It was to be found at which pressure the density of TaWTe2Se2 (P-6m2) comes to 10.112 g/cm³, within 0.050 g/cm³. For this, calculations were run with rev-vdW-DF2 in VASP. Runs can only be carried out at the following settings: 0, 2, 4 and 6 GPa.

At 0 GPa, the first run gave 9.104 g/cm³.

Because the result so far was too low and pressure raises the density, 4 GPa was chosen next. It gave 9.837 g/cm³.

From a straight line through the last two runs, the target is expected at about 5.5 GPa. The closest available setting is 6 GPa, and it gave 10.095 g/cm³.

The target of 10.112 g/cm³ is met within the tolerance, so no further runs were needed.

A complete list of the runs is given below, in chronological order.

| pressure (GPa) | density (g/cm³) |
|---|---|
| 0 | 9.104 |
| 4 | 9.837 |
| 6 | 10.095 |